**Picking a crystal by ionisation energy among films that contain arsenic**

I wanted one of 13 films that contain arsenic with an ionisation energy of 5.117 eV, within 0.030 eV. The candidates were calculated one by one with LDA in GPAW. Structural relaxation was done separately, with PBE, before any of these values were calculated. These are the band gap values from earlier calculations, one per candidate:

| candidate | crystal structure | film | band gap (eV) |
|---|---|---|---|
| AlGaSbAs(11-20) | R3m | 10.6 Å | 0.531 |
| In6BiSb3As2(11-20) | – | 7 Å, As at the surface | 0.331 |
| Ga4SbAsP2(11-20) | – | 8 Å, As at the surface | 1.183 |
| AlGa3AsP3(010) | Cm | 3.9 Å | 1.853 |
| Al3As2P(110) | – | 12 Å, P at the surface | 0.985 |
| In2SbAs(11-20) | P3m1 | 9.1 Å | 0.788 |
| Al3As2N(100) | I-4m2 | 9.4 Å | 0.405 |
| Al3Ga2As5(100) | Imm2 | 6.1 Å | 0.317 |
| AlAs(110) | zinc blende | 6.1 Å | 0.320 |
| In2B2AsP3(11-20) | – | 7 Å, As at the surface | 0.444 |
| GaIn2As3(100) | Imm2 | 8.5 Å | 0.764 |
| AlGaBiAs(11-20) | R3m | 10.8 Å | 0.200 |
| In2AsP(11-20) | R3m | 8.6 Å | 0.962 |

The earlier results for films that contain arsenic point to a trend: a larger band gap mostly goes along with a higher ionisation energy. That's what guides the choice here. The first candidate is Al3As2N(100), and its ionisation energy comes out at 4.895 eV. That's too low, so next is a crystal with a larger band gap: GaIn2As3(100), at 0.764 eV. It gives 5.135 eV. This crystal fits 5.117 eV, which means the search is over after two runs.